Candidates from crystals that contain silver with a required maximum zone-centre phonon frequency without LO shift

This search goes through 11 crystals that contain silver to find one with a maximum zone-centre phonon frequency without LO shift of 137.37 cm⁻¹ within 4.00 cm⁻¹. The calculations use MACE-MPA-0 in MACE, one crystal at a time. The table below gives the mean nearest-neighbour distance of the candidates, as obtained in earlier calculations.

\begin{tabular}{lrr}
\hline
candidate & structure & mean nearest-neighbour distance (Å) \\
\hline
AgMo3 & Pm-3n & 2.59 \\
Co3Ag & Cu3Au type & 2.61 \\
Co8Ag3Ir3 & P3m1 & 2.55 \\
CoAgSn8 & C222 & 2.72 \\
MgAg & R-3m & 2.92 \\
Mn3Cu5Ag2 & P4/mmm & 2.64 \\
InAg3 & Cu3Au type & 2.99 \\
AlAgSeS & R3m & 2.34 \\
In2Ag3Sn & P4/mmm & 3.08 \\
GaInAgPt & F-43m & 2.88 \\
TlAgTe & P-6m2 & 3.06 \\
\hline
\end{tabular}

In earlier results for crystals that contain silver, crystals with a larger mean nearest-neighbour distance were mostly found to have a lower maximum zone-centre phonon frequency without LO shift. This is taken into account when selecting the next candidate. The first candidate is AgMo3, and its maximum zone-centre phonon frequency without LO shift comes out as 180.35 cm⁻¹. That is above the target, so we choose CoAgSn8, whose mean nearest-neighbour distance of 2.72 Å is larger. It gives 178.69 cm⁻¹. This is too high, so a crystal with a larger mean nearest-neighbour distance is next: GaInAgPt, whose mean nearest-neighbour distance is 2.88 Å. It gives 140.54 cm⁻¹. This crystal is the one sought, and the search ends with three runs in total.